### Selecting among films with (11-20) faces that contain iridium by density of states near the Fermi level

The aim is a crystal among 8 films with (11-20) faces that contain iridium whose density of states near the Fermi level is 1.43 states/eV per atom, within 0.04 states/eV per atom. The density of states near the Fermi level is obtained with PBEsol in VASP 6.6.1 for one candidate after another. For each candidate, the mean nearest-neighbour distance is known from earlier calculations:

| candidate | crystal structure | film | mean nearest-neighbour distance (Å) |
|---|---|---|---|
| PtIr(11-20) | R-3m | 8.2 Å | 2.6282 |
| IrRu(11-20) | WC type | 8.1 Å | 2.5694 |
| CuIr(11-20) | R-3m | 6.7 Å | 2.5397 |
| NiPd2IrSi2(11-20) | P3m1 | 7.9 Å | 2.3638 |
| CoIrSi4(11-20) | R-3m | 5.8 Å | 2.2925 |
| PdIr(11-20) | R-3m | 9.5 Å | 2.6362 |
| Al3Ir(11-20) | R-3m | 7.2 Å | 2.5688 |
| IrRuSi4(11-20) | R-3m | 7.6 Å | 2.3975 |

For films with (11-20) faces that contain iridium, earlier results link the mean nearest-neighbour distance to the density of states near the Fermi level: where the mean nearest-neighbour distance is larger, the density of states near the Fermi level is mostly higher. The choice of candidates follows this.

The search starts with Al3Ir(11-20), which gives 0.54 states/eV per atom.

The target lies above this value, so PdIr(11-20), at a larger mean nearest-neighbour distance of 2.6362 Å, is calculated next: 1.62 states/eV per atom.

By a straight line through the two latest results, the target lies near a mean nearest-neighbour distance of 2.6243 Å. The nearest remaining candidate is PtIr(11-20), with 2.6282 Å, which gives 1.42 states/eV per atom.

This is the crystal sought. The search took three runs.